The task is to find the strain along a shortest lattice vector under uniaxial stress that gives Nb2CS2 (single layer) a mean nearest-neighbour distance of 2.309 Å. The result may differ from the target by 0.001 Å. Each run uses LDA in VASP. The only settings that can be computed are 0, +1, +2 and +3 %.

The first run is at 0 %. It gives 2.313 Å. With the starting setting at the edge of what is available and its result above the target, the search can only proceed in one direction. It moves to +1 %, where the calculation returns 2.309 Å. The result lies within the tolerance. The search took two runs in total.